For Sn3Pb5Se8 (P2/m), I want to know at which biaxial strain in the (001) plane the strain normal to the plane equals 1.3 % to within 0.1 %. I run VASP with r2SCAN at a series of settings to find out. My runs are restricted to -2, -1, +1 and +2 %.

My first calculation was at -1 %. The result is 0.6 %. The value so far was too low. Since a crystal that is stretched in a plane usually gets thinner across it, I moved to -2 %, on the side this points to, and obtained 1.3 %. Since this is within the tolerance, no further runs were needed.